The goal here is to find the pressure at which ZnO (wurtzite) has a band gap of 0.77 eV, within 0.01 eV. We answer this with PBEsol, using Quantum ESPRESSO. Keep in mind that the settings are fixed in advance. Only 0, 5, 10 and 20 GPa can be used.

The first run, at 20 GPa, gives 0.87 eV. The first run was made at an extreme setting, and the result was above the target. This leaves settings on one side only. We therefore try 10 GPa next and obtain 0.80 eV. The last two runs define a straight line, which crosses the target at about 5.7 GPa. At 5 GPa, the nearest available setting, the result is 0.77 eV. That is close enough to 0.77 eV, and no further runs are needed.